Adjusting the thickness of a hydrogen-capped film with (111) faces to set the band gap of C (diamond)

At which thickness of a hydrogen-capped film with (111) faces does the band gap of C (diamond) reach 3.685 eV, within 0.020 eV? We answer this with a series of HSE06 calculations in Quantum ESPRESSO. Before these calculations, the structures had been relaxed with r2SCAN. Only the settings 4.1, 6.2, 8.2 and 10.3 Å were available for the calculations, and any answer must be drawn from them.

The search opens with a run at 8.2 Å, which gives 3.567 eV. The result lies below the target, and with only one run the direction is unknown, so a second run follows at 10.3 Å, giving 3.444 eV. The last step went the wrong way, so the next run is at 6.2 Å, on the other side. It gives 3.697 eV. This lies within the tolerance, so the search ends here.